Take KN3 (I4/mcm). Which biaxial strain in the (001) plane gives it a density of states near the Fermi level of 1.969 states/eV per atom, to within 0.005 states/eV per atom? We'll find out by running r2SCAN+D4 in VASP 6.6.1. We didn't relax the structures in this step. They'd been relaxed with r2SCAN before. The choices are -1, 0, +1 and +2 %. Those are the only settings we can run.

We start at +1 %. That gives 2.040 states/eV per atom.

We're above the target. Which way to move? One run can't say. So we try +2 %, and get 2.071 states/eV per atom.

The straight line through the last two results reaches the target near -1.3 %. So next is -1 %, the closest we have. That gives 1.971 states/eV per atom.

Close enough to 1.969 states/eV per atom. We can stop.